Here is the search for a surface energy of 1.24 J/m², within 0.05 J/m², among 14 films that contain indium. Each candidate was calculated in turn with r2SCAN in VASP. From calculations done before, the mean nearest-neighbour distance of each candidate is as follows:

```
candidate        crystal structure    film  mean nearest-neighbour distance (Å)
GdInN2(11-20)                 R-3m   3.5 Å                                2.144
GaIn2P3(010)                  Imm2  12.1 Å                                2.430
Al2InSbAs2(100)               Imm2   8.4 Å                                2.507
Sc4InN5(110)                I4/mmm   9.0 Å                                2.205
AlGaInAs3(010)                Imm2  10.3 Å                                2.479
ZnInAgTe3(010)                  Cm   8.9 Å                                2.668
Ga2In3P5(100)                   C2  18.0 Å                                2.422
GaInSbP(11-20)                P3m1   6.3 Å                                2.494
AlGaInP3(010)                   Cm   5.9 Å                                2.366
CuInS2(110)                  I-42d   3.9 Å                                2.308
Ga2InAs3(010)               Cmc2_1   3.5 Å                                2.437
GaInSb2(11-20)                 R3m   9.1 Å                                2.697
AlInO3(11-20)                  R3m   9.7 Å                                1.892
Ga3InAs2P2(010)                 Cm  10.0 Å                                2.389
```

Among films that contain indium, a larger mean nearest-neighbour distance has mostly gone with a lower surface energy in earlier results. That steered which candidate I picked next.

1. The first candidate was GdInN2(11-20), and its surface energy came out as 1.48 J/m².
2. Too high, so I picked CuInS2(110), whose mean nearest-neighbour distance of 2.308 Å is larger. Its result was 0.44 J/m².
3. Drawing a straight line through the last two points suggests a mean nearest-neighbour distance of roughly 2.182 Å. The closest remaining candidate is Sc4InN5(110), at 2.205 Å, which gave 1.25 J/m².

That puts it within the tolerance, so I stopped the search with this crystal.